For VGaC2 (P3m1), find the biaxial strain in the (0001) plane at which the volume per atom comes to 11.77 Å³ within 0.02 Å³. Each run is a calculation with PBEsol in VASP. At settings other than -1, 0, +1 and +2 %, no runs are possible.

The first run, at 0 %, gives 11.92 Å³. Here the value is too high. It is known that stretching a crystal usually gives it more volume, so -1 % is chosen next. The run gives 11.78 Å³. Since this lies within the tolerance of the target value, no further runs are needed.